The task is to find the pressure that brings the lattice parameter a of Ba2FePbO6 (Fm-3m) to 8.226 Å, within 0.010 Å. Each run is a PET-OMat-S calculation in UPET. Runs are available only at 0, 3, 6, 9 and 12 GPa.

We begin at 12 GPa. The result is 8.119 Å.

At this point the value is too low. A known fact helps here: pressure usually shortens the lattice parameters. It points the search toward 6 GPa. The value for 6 GPa is 8.232 Å. This falls within the tolerance. No further runs are needed.